At which strain along [010] under uniaxial stress does the density of SiO2 (Cc) reach 2.36 g/cm³? A deviation of 0.01 g/cm³ is allowed. The runs use rev-vdW-DF2 in CP2K 2026.2. The settings at which a calculation may be performed are restricted to -3.6, -2.4, -1.2 and 0 %.

At 0 %, the first run yields 2.29 g/cm³. So far the result was too low. It is known that stretching a crystal usually lowers its density. That pointed to −2.4 % as the next setting. The run gave 2.36 g/cm³. The target is 2.36 g/cm³, and this is within the tolerance. We stop here.